The aim is to find, among 11 crystals of space group C2/m, one with a band gap of 2.878 eV, give or take 0.200 eV. Candidates are calculated one by one with RPBE+D3 in GPAW. The geometries come from an earlier relaxation with PBE.

Already known for all candidates is the mean atomic mass, listed below.

```
candidate  mean atomic mass (u)
In2O3                      55.5
AuSbSe2                   119.2
Li2CO3                     12.3
NaLiCO3                    15.0
Mg2ZnO3                    27.0
Na2CO3                     17.7
AuSbS2                     95.7
Li2AgF3                    29.8
Al2O3                      20.4
Mg2In2O5                   39.8
NaLi3C2O6                  13.7
```

In earlier results for crystals of space group C2/m, a smaller band gap mostly came with a higher mean atomic mass, so the mean atomic mass serves as a guide. The first candidate is NaLiCO3, with a band gap of 4.497 eV. The result is above the target. Moving to a higher mean atomic mass, we try Mg2In2O5 (39.8 u), which gives 1.889 eV. Joining the last two results with a straight line suggests a mean atomic mass near 30.4 u. Among those left, Li2AgF3 is nearest with 29.8 u. It comes out at 2.256 eV. Since the value falls short, we turn to Na2CO3, with a lower mean atomic mass of 17.7 u. The result is 4.168 eV. A straight line through the last two results puts the target at a mean atomic mass of about 25.9 u. Of the crystals left, Mg2ZnO3 comes nearest, at 27.0 u, and gives 2.963 eV. That matches 2.878 eV closely enough, so this crystal is the one.